To find a crystal with an elastic constant C11 of 55 GPa, within 4 GPa, candidates from a set of 10 crystals that contain selenium are calculated one by one. The calculations use PET-OMat-S+D3(BJ) in UPET.

Previous calculations provide the volume per atom of each candidate. They are summarised in the table below.

| candidate | structure | volume per atom (Å³) |
|---|---|---|
| Zn2BeSeS2 | P3m1 | 18.62 |
| Ga4SeC2S | I-4 | 16.37 |
| Cd2SeS | I-42d | 26.88 |
| WSe2 | P6_3/mmc | 19.99 |
| Hg4Te3Se | P-43m | 33.76 |
| Bi6TeSe5 | P3m1 | 29.96 |
| GeSn3Se4S4 | P3m1 | 23.35 |
| WMoTe2Se2 | P-6m2 | 21.96 |
| Mg4Te3Se | P3m1 | 31.11 |
| Ga4Se3S | P3m1 | 23.75 |

Among crystals that contain selenium, earlier results suggest that the elastic constant C11 mostly falls as the volume per atom rises. The search uses this to choose the next candidate.

1. For the first candidate, GeSn3Se4S4, the calculation gives 114 GPa.
2. To bring the result down, the search picks a crystal with a larger volume per atom: Bi6TeSe5 (29.96 Å³). It gives 64 GPa.
3. A linear estimate from the last two results places the target near a volume per atom of 31.15 Å³. The closest remaining candidate is Mg4Te3Se, at 31.11 Å³. It gives 55 GPa.

This crystal meets the target of 55 GPa, which ends the search.